Determination of the pressure at which Ta3Nb5N8 (Pm) attains a specified lattice parameter a

The aim is a lattice parameter a of 5.095 Å (tolerance 0.004 Å) for Ta3Nb5N8 (Pm), to be reached by adjusting the pressure. All runs are carried out with the unnamed code at the PBEsol level. Calculations are available only at the settings 0, 4, 8 and 16 GPa.

Starting at 0 GPa, the calculation yields 5.112 Å. So far the value is too high. It is known that pressure usually shortens the lattice parameters, and the search is therefore moved to 8 GPa, where 5.075 Å results. From a straight line through the two latest points, the target is expected at about 3.7 GPa. A run at 4 GPa, the nearest possible setting, gives 5.093 Å. The result agrees with the target, 5.095 Å, to within the tolerance. The search is therefore stopped.

The runs described above are listed below in the order in which they were carried out.

```
pressure (GPa)  a (Å)
0               5.112
8               5.075
4               5.093
```